# Screen of films with (100) faces by ionisation energy

Using PBE in VASP, the ionisation energy is calculated candidate by candidate until one of the 12 films with (100) faces comes within 0.1 eV of 4.9 eV. From earlier calculations, the candidates have the following values of the band gap.

```
candidate        crystal structure                    film  band gap (eV)
Ga3In2P5(100)                 Imm2                   4.0 Å          1.855
LiBeAs(100)                 P4/nmm                   9.4 Å          1.059
In3Cu5O4(100)                   P2                   4.5 Å          0.447
Sc3AlIn2N6(100)               C2/m                   6.8 Å          1.356
La4S3N2(100)                  Pnnm                  10.2 Å          1.079
Si3SO5(100)                      –  13 Å, S at the surface          0.654
Cs2C2SN2O(100)                   –   8 Å, O at the surface          4.125
Zn4CdS5(100)                 I-4m2                   3.9 Å          2.428
Zn5TeSe4(100)                I-4m2                   8.3 Å          1.537
SiGe5(100)                    Imm2         8.1 Å, H-capped          1.025
Te5Se(100)                      C2                  11.7 Å          0.548
Si3Ge(100)                    P2/m         6.4 Å, H-capped          1.342
```

Within films with (100) faces, earlier results point to a higher ionisation energy for those with a larger band gap, in most cases. This serves as a guide in the search. For SiGe5(100), the first candidate, the result is 4.5 eV. Too low. The search turns to Zn5TeSe4(100), whose band gap of 1.537 eV is larger, and finds 5.4 eV. Drawing a straight line through the last two points, the target lies near a band gap of 1.253 eV. The closest candidate left is Si3Ge(100), at 1.342 eV, with a result of 4.9 eV. This is the crystal that was looked for, so the search ends here.